For LiH (rock salt), the share of Li replaced by Na is sought at which the lattice parameter a comes to 4.438 Å, within 0.040 Å. Each run is a calculation with PBEsol in the unnamed code. The set of settings at which calculations were possible is limited to 0, 25, 50, 75 and 100 %.

Calculated at 0 %, the value is 3.981 Å. A value that is too low at an extreme setting leaves only one direction open. Accordingly, 50 % was examined next, and it gave 4.462 Å.

Since this agrees with the target of 4.438 Å to within the tolerance, the search concludes after two runs. An interpolation between the runs places the exact value of 4.438 Å at approximately 47.5 %.